Which biaxial strain in the (001) plane gives NbV4Si3 (I4/mcm) a mean nearest-neighbour distance of 2.5050 Å? The tolerance is 0.0030 Å. Runs with r2SCAN in VASP settle this. Runs are available only at the following settings: 0, +1.2, +2.4 and +3.6 %.

Run one is at 0 %. It gives 2.4528 Å. The result up to now is too low. The relevant fact is that stretching a crystal usually moves its atoms apart. This points toward +1.2 %. At +1.2 % the value is 2.4699 Å. A linear estimate from the last two runs puts the target near +3.7 %. The run is made at +3.6 %, the closest setting. The result is 2.5039 Å. This is close enough to the target. No further runs are needed.

Table of runs, in order of calculation:

```
strain (%)  mean nearest-neighbour distance (Å)
0                                        2.4528
1.2                                      2.4699
3.6                                      2.5039
```